# Finding the pressure that gives B (R-3m) its target band gap

This memo tracks a search: for B (R-3m), what pressure brings the band gap to 1.30 eV within 0.01 eV? Each run uses PBEsol in the unnamed plane-wave code. The settings available for runs are -2, 0, 0.3, 1.5, 3, 5, 7.5 and 10 GPa, and only those.

First up is 0 GPa, giving 1.34 eV. That is too high, and one run does not show which way to move, so the second run goes at 3 GPa. It gives 1.27 eV. A linear estimate from the last two points puts the target near 1.71 GPa, so we run the closest setting, 1.5 GPa, and get 1.30 eV. Close enough to the target of 1.30 eV, so we are done after three runs.